Adjusting the share of Te replaced by Se to set the volume per atom of ZrTe (NiAs type)

Using BEEF-vdW in VASP, we look for the share of Te replaced by Se that gives ZrTe (NiAs type) a volume per atom of 23.01 Å³, within 0.20 Å³. Only a discrete set of settings can be examined here, namely 0, 33.3, 50, 83.3 and 100 %.

A first calculation at 100 % yields 20.22 Å³.

The first run used a setting at one end of the available range, and its value came out too low. Only the settings on one side of it therefore remain, and the next is 50 %, which gives 22.32 Å³.

By a linear estimate from the two latest runs the target lies at about 34 %, so the next run is made at 33.3 %, the nearest setting available. It gives 23.02 Å³.

This is close enough to the target, and no further run is needed.